Which of 8 crystals that contain silicon has an elastic constant C12 of 28.18 GPa, within 4.00 GPa? I calculated the elastic constant C12 with optB88-vdW in SIESTA, one candidate at a time.

Values of the mean nearest-neighbour distance from earlier calculations are available for all candidates. They are listed here.

| candidate | structure | mean nearest-neighbour distance (Å) |
|---|---|---|
| NbSiC2 | P6_3mc | 1.9788 |
| SiO2 | P4_2/mnm | 1.7848 |
| CoSi2 | fluorite | 2.3369 |
| Mg4SiSnO8 | F-43m | 1.9024 |
| SrSi2 | I4/mmm | 2.5237 |
| Mg4SiPbO8 | F-43m | 1.9214 |
| ZnSiN2 | R-3m | 2.0123 |
| Mg2Si | antifluorite | 2.7662 |

For crystals that contain silicon, earlier results indicate that a larger mean nearest-neighbour distance mostly goes with a smaller value of elastic constant C12, and I chose the candidates with this in mind.

The first candidate is SiO2, and its elastic constant C12 comes out as 200.71 GPa. That is too high, so I turned next to a crystal with a larger mean nearest-neighbour distance: Mg2Si, whose mean nearest-neighbour distance is 2.7662 Å. It gives 26.14 GPa. This crystal is the one I was looking for.